Determination of the biaxial strain in the (001) plane at which ScNbSi2 (Pmc2_1) attains a specified mean nearest-neighbour distance

At which biaxial strain in the (001) plane does the mean nearest-neighbour distance of ScNbSi2 (Pmc2_1) come to 2.539 Å, to within 0.001 Å? This is answered here by PBE calculations using GPAW. No settings other than -1.5, -1, -0.5 and 0 % are available for runs.

A first calculation is made at 0 %, with the result 2.546 Å. So far the value is too high. It is known that stretching a crystal usually moves its atoms apart, and the search is therefore moved to -1 %, where 2.533 Å results. From a straight line through the two latest points, the target is expected at about -0.54 %. A run at -0.5 %, the nearest possible setting, gives 2.539 Å. The tolerance is met, and no further runs are needed. In all, three runs were made.